The task is to find the shear strain between [110] and [001] at which SrTiO3 (cubic perovskite) has a minimum direct gap of 2.10 eV, to within 0.01 eV. The minimum direct gap is calculated with PBEsol in VASP 6.6.1. Runs are possible at 0, +0.75, +1.5 and +2.25 % and at no other setting.

The first run, at 0 %, gives 2.17 eV. Next comes +1.5 %, which gives 2.10 eV. It is chosen because the first run, made at the extreme setting, gave a value that was too high, so only settings on the opposite side are left to try. With 2.10 eV at +1.5 %, the target is met. In all, two runs were needed.